### The biaxial strain in the (001) plane at which MgAuSb (half-Heusler) has the wanted strain normal to the plane

I looked for the biaxial strain in the (001) plane at which the strain normal to the plane of MgAuSb (half-Heusler) hits −1.373 % (tolerance 0.300 %), using HSE06 in VASP 6.6.1. Runs are only available at -2, -1, +1 and +2 %.

The first run, at −2 %, gives 2.679 %.

A crystal that is stretched in a plane usually gets thinner across it. With the current value too high, that points to +1 %, and the run there gives −1.225 %.

That is within the tolerance, so the search stops here.